We wanted to find the biaxial strain in the (001) plane at which the mean nearest-neighbour distance of IrO2 (rutile) came to 2.003 Å, within 0.003 Å, and answered this with PBE calculations in CP2K. Only -2.4, -1.2, 0, +1.2 and +2.4 % were open to calculation, so the answer had to be chosen from among these values.

Starting at 0 %, we found 1.972 Å. The result so far was too low. Since stretching a crystal usually moves its atoms apart, the next run used +1.2 %, which gave 1.988 Å. Treating the last two results as lying on a straight line gave an estimate of about +2.3 %, so the next run was made at +2.4 %, yielding 2.004 Å. The result was close enough to 2.003 Å, within the tolerance, and the search stopped here.